Finding the pressure that gives Co7SiGe (P3m1) a target lattice parameter a

Goal of this workflow: a lattice parameter a of 3.933 Å (within 0.003 Å) for Co7SiGe (P3m1), reached by adjusting the pressure. Each run is a PET-OMat-S calculation in UPET. The settings available for a run are 0, 3, 6 and 9 GPa, and nothing in between.

To begin, we calculate at 0 GPa. The result is 3.969 Å. The result so far is too high. Since pressure usually shortens the lattice parameters, the next run moves to 3 GPa, which gives 3.950 Å. A straight line through the last two runs reaches the target at about 5.7 GPa. The nearest available setting is 6 GPa, which gives 3.932 Å. This is within the tolerance of the target, so the search stops here.

All runs are summarised in the following table, kept in the order in which they ran.

| pressure (GPa) | a (Å) |
|---|---|
| 0 | 3.969 |
| 3 | 3.950 |
| 6 | 3.932 |